The target is a formation energy of -0.3051 eV/atom, within 0.0400 eV/atom, and the candidates are 13 crystals that contain vanadium. Calculations with r2SCAN in the unnamed code are run for one candidate after another.

The table below lists the volume per atom of each candidate, taken from earlier calculations.

```
candidate         volume per atom (Å³)
V2AlC (R-3m)                    12.075
NbV3Si4 (Pmmm)                  13.483
V5Au (Cmmm)                     13.826
Sc3V3N8 (P-6)                   14.428
YV2InO8 (I-4)                   11.369
Ti2VC3 (Immm)                    9.680
TiVSi4 (F222)                   13.197
VFeRu2 (Heusler)                13.255
Ta5V2SiC6 (R3m)                 11.403
V4C3O (Cmmm)                     9.015
NbV2B3 (P-3m1)                  10.592
Hf3VCo4 (Im-3m)                 14.960
VSi2 (P6_422)                   12.492
```

Previous results for crystals that contain vanadium point to a common trend, in which candidates with a larger volume per atom mostly have a higher formation energy. This trend is used to pick the next candidate.

The first calculation is for NbV2B3. Its formation energy comes out as -0.5182 eV/atom.

The result is below the target. The search therefore moves to a crystal with a larger volume per atom, YV2InO8 (11.369 Å³), which gives -2.7481 eV/atom.

With YV2InO8, the result moved away from the target instead of toward it. The volume per atom is a useful guide but not a complete one, and the search continues. To bring the value up, the next candidate should have a larger volume per atom. The choice is Hf3VCo4, at 14.960 Å³, which gives -0.3291 eV/atom.

With this result inside the tolerance, the crystal is identified, and the workflow stops after three runs.